This search targets a mean nearest-neighbour distance of 2.28 Å (within 0.04 Å) among 14 crystals that contain silicon. I calculate candidates one by one with r2SCAN in GPAW.

For guidance, the table below gives the known mean atomic mass of each candidate.

```
candidate	structure	mean atomic mass (u)
SiO2	I4_1/amd	20
BaAlSi	P-6m2	64
Si3As4	P-43m	55
NbWSi2C4	P3m1	48
CoPt3Si4	Pm	95
CdCu2SiTe3Se	Cm	91
PdPtSi2	Pmc2_1	89
Nb4SiC3	P6_3/mmc	54
HfSiGeO6	P2	42
Pd5IrSi2Ge	Amm2	95
WMoSi4	Cmme	65
Ti2WSi5Ge	C2	55
Cd2Si	antifluorite	84
TiSiC2	Pmc2_1	25
```

Since earlier results for crystals that contain silicon mostly pair a higher mean atomic mass with a larger mean nearest-neighbour distance, I use the mean atomic mass to pick which candidate to try.

1. I start with CoPt3Si4, whose mean nearest-neighbour distance comes out as 2.36 Å.
2. Since the value is too high, the next candidate should have a lower mean atomic mass. I take PdPtSi2 (89 u), which yields 2.43 Å.
3. The value for PdPtSi2 runs against the expected trend, so I cannot rely on the mean atomic mass alone. With the result above the target, I move to WMoSi4, whose mean atomic mass of 65 u is lower. The calculation gives 2.59 Å.
4. With WMoSi4, the value moved away from the target. Evidently the mean atomic mass is not the only factor at play. With the result above the target, I move to HfSiGeO6, whose mean atomic mass of 42 u is lower. The calculation gives 1.70 Å.
5. Too low. A crystal with a higher mean atomic mass comes next, namely BaAlSi at 64 u, which gives 2.86 Å.
6. Drawing a straight line through the two most recent results, I place the target at a mean atomic mass of about 53 u. Among those left, Nb4SiC3 (54 u) lies nearest and gives 2.27 Å.

The value agrees with 2.28 Å within the tolerance, so this crystal is the answer to the search.